Calculations with PET-OMat-S+D3(BJ) in UPET were run on 11 gallium vacancies in crystals that contain nitrogen, one at a time, to find one whose defect formation energy reached 6.93 eV within 0.03 eV.

Known from previous calculations, the maximum shift of a host atom of the candidates was as follows.

| candidate | crystal structure | defect | max. shift of a host atom (Å) |
|---|---|---|---|
| GaN | zinc blende | Ga vacancy, cell of 31 atoms | 0.2 |
| AlGa3In4N8 | P-4 | Ga vacancy (site 2 of 2), cell of 31 atoms | 0.3 |
| AlGaIn2N4 | I-42m | Ga vacancy, cell of 31 atoms | 0.3 |
| Ga5In3N8 | P3m1 | Ga vacancy (site 1 of 5), cell of 47 atoms | 0.3 |
| Al2Ga3In3N8 | Cm | Ga vacancy (site 2 of 3), cell of 31 atoms | 0.3 |
| GaInN2 | Cm | Ga vacancy (site 2 of 3), cell of 35 atoms | 0.3 |
| Ga3AlN4 | Cm | Ga vacancy (site 3 of 6), cell of 31 atoms | 0.2 |
| GaAl3N4 | P-43m | Ga vacancy, cell of 31 atoms | 0.1 |
| GaAlN2 | P3m1 | Ga vacancy (site 2 of 2), cell of 31 atoms | 0.2 |
| AlGaInN3 | P3m1 | Ga vacancy, −1.5% biaxial strain in the (0001) plane, cell of 23 atoms | 0.2 |
| GaIn2N3 | P3m1 | Ga vacancy (site 1 of 2), cell of 35 atoms | 0.6 |

The next candidate was chosen using earlier results for gallium vacancies in crystals that contain nitrogen, in which a larger maximum shift of a host atom mostly came with a lower defect formation energy. A first calculation on the Ga vacancy in GaAl3N4 gave a defect formation energy of 7.86 eV. To bring the value down toward the target, a larger maximum shift of a host atom was tried: the Ga vacancy in AlGa3In4N8, at 0.3 Å, which gave 6.91 eV. That matched the target of 6.93 eV within the tolerance, and the search among crystals stopped here.